At which share of Si replaced by P does the lattice parameter c of Si3Ge (Fmm2) come to 9.651 Å, within 0.003 Å? This is answered by PET-OMat-S calculations carried out in UPET 0.3.1. Runs are restricted to 0, 4.17, 8.33 and 16.67 %, and no other settings can be used.

The calculation at 8.33 % yields 9.661 Å. Too high. A second run at 0 % is needed to establish the direction and gives 9.637 Å. A linear estimate from the last two runs puts the target near 4.9 %. At 4.17 %, the closest setting available, 9.649 Å is obtained. This is within the tolerance, and the search ends.